## Target effective electron mass in crystals that contain cadmium

Goal: find one of 14 crystals that contain cadmium with an effective electron mass of 0.25 mₑ, within 0.01 mₑ. Candidates are calculated one by one with PBE in the unnamed plane-wave code. The following table gives the known minimum direct gap of the candidates. All values are from earlier calculations.

| candidate | minimum direct gap (eV) |
|---|---|
| MgZnCd2S2O2 (Amm2) | 1.094 |
| ZnCdGeO4 (Pmma) | 0.714 |
| MgZn2Cd2S5 (R3m) | 1.518 |
| Ca2CdHgS4 (P3m1) | 0.883 |
| Be2CdHgS4 (P3m1) | 1.125 |
| ZnCd5SeS5 (P3m1) | 0.720 |
| Zn2CdHgS4 (P3m1) | 0.682 |
| Cd2Sb2O7 (C2/m) | 1.455 |
| CdSnO3 (R-3) | 1.091 |
| Zn3CdSeS3 (Cm) | 1.446 |
| MgZnCd2O4 (P3m1) | 0.413 |
| CdPb2Cl6 (I4/mmm) | 2.442 |
| Zn2Cd2Te3Se (R3m) | 0.426 |
| ZnCdSe2 (P3m1) | 0.609 |

Among crystals that contain cadmium, a larger minimum direct gap mostly goes with a larger effective electron mass. Earlier results show this, and the search uses it.

First we calculate Zn2Cd2Te3Se. The effective electron mass is 0.06 mₑ. This falls short. The next candidate, Cd2Sb2O7, has a larger minimum direct gap of 1.455 eV. Its result is 0.25 mₑ. The search is complete. This is the crystal it was looking for.